## Which biaxial strain in the (0001) plane gives Hf2InC (P6_3/mmc) the right density

At which biaxial strain in the (0001) plane does Hf2InC (P6_3/mmc) reach a density of 10.95 g/cm³, within 0.04 g/cm³? We answer that by running PET-MAD-S 1.6 calculations in UPET. We can only run it at 0, +1.5, +3 and +4.5 %, so those are the settings to pick from.

First try: 0 %, which gives 11.50 g/cm³. So far the result is too high. The physics helps here: stretching a crystal usually lowers its density. Following that, we pick +3 %, which comes out at 10.95 g/cm³. This result meets the target within the tolerance, and with two runs made, we're finished.